The task here is to pick out, from 12 crystals that contain gallium, one with a band gap of 1.01 eV to within 0.09 eV. The band gap is calculated one crystal after another, using LDA in GPAW. The crystal structures were relaxed with PBE beforehand. The candidates, with their mean atomic mass, which is known already:

\begin{tabular}{lr}
\hline
candidate & mean atomic mass (u) \\
\hline
Al2GaInSe6 (Cm) & 71.23 \\
AlGa2N3 (P3m1) & 34.74 \\
Sc3GaN4 (Pmm2) & 32.58 \\
Al3Ga2As2P3 (Cm) & 46.32 \\
Ga3In3SbAs2P3 (Pm) & 76.51 \\
AlGa2As3 (Imm2) & 65.20 \\
CsGaTeSe (Pmm2) & 102.30 \\
Al3Ga3As2N4 (Cm) & 41.33 \\
Sc2GaInO6 (R3) & 37.04 \\
VGaC2 (P3m1) & 36.17 \\
Y2Ga8Co (P4/mmm) & 72.23 \\
Ga2In3As2P3 (Cm) & 72.67 \\
\hline
\end{tabular}

Past results on crystals that contain gallium point one way. A higher mean atomic mass usually comes with a smaller band gap, and that helps decide what to try.

First candidate: VGaC2. Its band gap comes out at 0.45 eV. Too low. Going to a lower mean atomic mass, I picked Sc3GaN4 (32.58 u), which gives 0.98 eV. This crystal fits the target of 1.01 eV. The search ends here.